For KAg2AsO4 (I-42m), the thickness of a film with (100) faces is sought at which its electron affinity comes to 4.413 eV, within 0.020 eV, by means of revPBE+D3(BJ) calculations performed with CP2K. The geometries were not relaxed anew here, but taken from an earlier relaxation with r2SCAN. Calculations are available only at 5.9, 8.8, 11.8 and 14.7 Å, so the answer can be given only in terms of these settings.

Starting at 14.7 Å, the first run returns 4.464 eV. With the first run at one end of the range producing a value that was too high, only settings lying on one side were left to examine. Of these, 8.8 Å came next, and the result was 4.344 eV. With the target lying between the values found at 8.8 Å and 14.7 Å, the search continues at 11.8 Å, between these two settings, where the result is 4.406 eV. This lies within the tolerance of the target, and the search therefore ends here.